The aim was an in-plane stress of 2.53 GPa for Zn3CdO4 (Pm), with a tolerance of 0.40 GPa, reached by varying the biaxial strain in the (001) plane. All runs were done in VASP 6.6.1 at the PBE level. Runs were available for -3, -1.5, +1.5 and +3 %, and only for these.

The run at -1.5 % came first and yielded -2.20 GPa. The result up to this point was too low, and more stretching needs more tensile stress. The search accordingly moved to +1.5 %, where the value was 2.29 GPa. With this the target of 2.53 GPa was met within the tolerance, and the search stopped.